**Volume per atom of SiPbC2 (P3m1) as a function of share of Si replaced by Ge**

At which share of Si replaced by Ge does the volume per atom of SiPbC2 (P3m1) reach 14.68 Å³, within 0.05 Å³? Calculations with PET-MAD-S 1.6+D3(BJ) in UPET answer this. The data set covers 0, 33.3, 66.7 and 100 % and no other settings.

Run 1 is at 0 %. The result is 14.07 Å³.

The first run used a setting at one end of the range. Its result was too low. Only settings on one side are left. The next run uses 33.3 % and gives 14.38 Å³.

The last two runs give a linear estimate of about 66 %. The next run is at 66.7 %, the nearest available setting. It gives 14.70 Å³.

The run at 66.7 % gives 14.70 Å³ and meets the target of 14.68 Å³. It took three runs in all.